Using the unnamed code with PBE, the refractive index is calculated for one of 12 crystals that contain fluorine after another, until one comes within 0.020 of 1.740.

For each candidate, the band gap is known from earlier calculations:

```json
[
  {"candidate": "AlF3", "structure": "R-3c", "band gap (eV)": 7.555},
  {"candidate": "SrClF", "structure": "P4/nmm", "band gap (eV)": 5.946},
  {"candidate": "Cs2YAgF6", "structure": "Fm-3m", "band gap (eV)": 3.360},
  {"candidate": "BaF2", "structure": "Pnma", "band gap (eV)": 6.954},
  {"candidate": "SrF2", "structure": "Pnma", "band gap (eV)": 6.999},
  {"candidate": "CaF2", "structure": "Pnma", "band gap (eV)": 7.470},
  {"candidate": "TlAuSnF6", "structure": "P3m1", "band gap (eV)": 1.718},
  {"candidate": "CdF2", "structure": "Pnma", "band gap (eV)": 2.802},
  {"candidate": "NaGaF4", "structure": "I-4m2", "band gap (eV)": 4.655},
  {"candidate": "Ge3SnF8", "structure": "C2", "band gap (eV)": 3.821},
  {"candidate": "GeF2", "structure": "Pnma", "band gap (eV)": 3.842},
  {"candidate": "BaIF", "structure": "P4/nmm", "band gap (eV)": 4.060}
]
```

As a guide, earlier results show that crystals that contain fluorine with a larger band gap mostly have a lower refractive index.

The first crystal calculated is TlAuSnF6. Its refractive index is 1.810. Since the result is above the target, a crystal with a larger band gap comes next. CdF2, at 2.802 eV, gives 1.745. So this is the crystal in question, and the search stops after two runs.